### Adjusting thickness of a film with (0001) faces to reach a set band gap for AlGaO3 (R-3)

Aim: find the thickness of a film with (0001) faces at which AlGaO3 (R-3) has a band gap of 2.73 eV, within 0.04 eV. Calculations with PBE+D3 in GPAW. The structures used here were first relaxed with PBE. Available settings for the runs: 4.5, 8.9, 13.4 and 17.9 Å. No other values can be run.

The first calculation, at 17.9 Å, yields 3.50 eV. The starting setting was the end of the available range, and its value was too high. The search can move in one direction only. Next: 8.9 Å, giving 3.45 eV.

The step was in the right direction but fell short. At 4.5 Å the result is 2.71 eV. That meets the target 2.73 eV within tolerance. Search stopped after three runs.